# Tuning the uniaxial stress of Ge (diamond) by strain along [111] under uniaxial stress

The target is a uniaxial stress of -1.92 GPa for Ge (diamond), with a tolerance of 0.20 GPa. We vary the strain along [111] under uniaxial stress and compute each setting with PBE in CP2K 2026.2. Runs are possible only at -1.6, -0.8, +0.8 and +1.6 %, and the search therefore stays within this set.

We begin with a run at +0.8 %. It gives 0.91 GPa.

So far the value is too high. We know that more stretching needs more tensile stress. The next run therefore uses -1.6 % and returns -1.87 GPa. With this result inside the tolerance around the target of -1.92 GPa, the search concludes after two runs.